We searched 10 crystals that contain carbon for an elastic constant C44 of 137.0 GPa within 6.0 GPa, calculating one candidate at a time with PET-OMat-S in UPET.

Below are the formation energies of the candidates, as found in earlier calculations.

| candidate | structure | formation energy (eV/atom) |
|---|---|---|
| Mn3InC | Pm-3m | -0.05 |
| MgCdC2S6 | R-3 | -0.14 |
| ZrSiC2 | R3m | 0.03 |
| ZrTiC2 | P-3m1 | -0.84 |
| Sc3PbC | Pm-3m | -0.70 |
| Hf3C2N | I4/mmm | -1.33 |
| Ti2NbCN2 | I4mm | -1.25 |
| Zn2Ga2C3 | R3m | 0.80 |
| HfVMoC2 | R3m | -0.47 |
| Ti3Ta5C4 | P3m1 | -0.55 |

Among crystals that contain carbon, a higher formation energy has mostly gone with a lower elastic constant C44 in earlier results. The choice follows this.

1. First up is Ti3Ta5C4: 15.1 GPa.
2. Too low. Next is Hf3C2N, with the lower formation energy of -1.33 eV/atom, giving 163.8 GPa.
3. A linear estimate from the last two results points to a formation energy near -1.19 eV/atom, so we take Ti2NbCN2 (-1.25 eV/atom), the nearest remaining, and get 137.6 GPa.

The target, 137.0 GPa, is met within tolerance, so the search ends with this crystal after three runs.